At which pressure does the change in volume per atom of Rb2SnBr6 (Fm-3m) come to -7.6 %, within 0.4 %? This is determined here by calculations with LAK, carried out in VASP. Only the settings 1, 2, 3 and 4 GPa were available for the runs.

We start at 3 GPa, where the calculation yields -10.8 %.
The value is below the target. Since one run alone does not indicate the direction, a second calculation follows at 1 GPa, yielding -4.6 %.
A linear estimate from the last two results places the target near 2.0 GPa, so the next run is at 2 GPa, the closest available setting. It yields -7.9 %.
That value is close enough to the target of -7.6 %, and no further runs are needed.

The runs discussed above are summarized below, listed in the sequence in which they were made.

```
pressure (GPa)  change in volume (%)
3                              -10.8
1                               -4.6
2                               -7.9
```